### PdPt3Bi8 (R-3): finding the share of Bi replaced by Sb that gives the wanted density

This report tracks a search: we vary the share of Bi replaced by Sb for PdPt3Bi8 (R-3) until its density reaches 10.86 g/cm³ within 0.10 g/cm³, calculating with PBE in VASP. At present the workflow accepts just the settings 0, 12.5, 62.5, 87.5 and 100 %.

We start at 100 % and get 9.84 g/cm³. Because the first run starts at the end of the available range and falls short of the target, the search continues only on the remaining side. Setting 87.5 % follows and yields 10.17 g/cm³.

By a linear estimate, the target lies at about 61 %. The run at 62.5 %, the nearest available setting, gives 10.84 g/cm³. The result matches 10.86 g/cm³ within the tolerance, and the search stops after three runs.